Pressure and the Grüneisen parameter of Sr (fcc)

Calculations with PBEsol in VASP show at which pressure the Grüneisen parameter of Sr (fcc) comes to 0.926, within 0.010. Only the settings 0, 0.5, 1 and 1.5 GPa are available for runs.

A first run at 0 GPa gives 1.068. The search started from an extreme setting. That run gave a value that was too high. All remaining settings therefore lie on one side. The next choice was 0.5 GPa, which gave 0.989. A linear estimate from the last two runs points to about 0.90 GPa. We run the closest setting, 1 GPa, and get 0.927. This is close enough to the target of 0.926. The search stops here.